Which of the crystals of space group P222 has the wanted density

Let's find which of 9 crystals of space group P222 reaches a density of 4.80 g/cm³, within 0.10 g/cm³. The density of each candidate comes from PBEsol in VASP, one at a time.

Here's the mean atomic mass of each candidate, known before we start.

```
candidate,mean atomic mass (u)
GaInCdS4,60.7
AlGa2InSb4,96.0
SiGeSnPb5,156.9
GaInCdTe4,115.3
In4Sb2AsP,101.1
RbYCdN2,63.0
Mg5Cd3S8,44.7
GaInCdSe4,87.5
CsYCdN2,72.4
```

We can lean on what is known for crystals of space group P222. There, those with a higher mean atomic mass have mostly shown a higher density, and this guides the choice. We start with SiGeSnPb5, and its density comes out at 7.46 g/cm³. The value is above the target, so we move to GaInCdSe4, with its lower mean atomic mass of 87.5 u. It gives 5.41 g/cm³. A straight line through the last two results puts the target at a mean atomic mass of about 66.8 u. Of the crystals left, RbYCdN2 comes nearest with 63.0 u, and it gives 4.34 g/cm³. Fitting a straight line through the last two results gives a mean atomic mass near 73.5 u. We pick CsYCdN2, at 72.4 u, the nearest one left, and get 4.79 g/cm³. Since the result is within the tolerance of the target value, this is the crystal we wanted.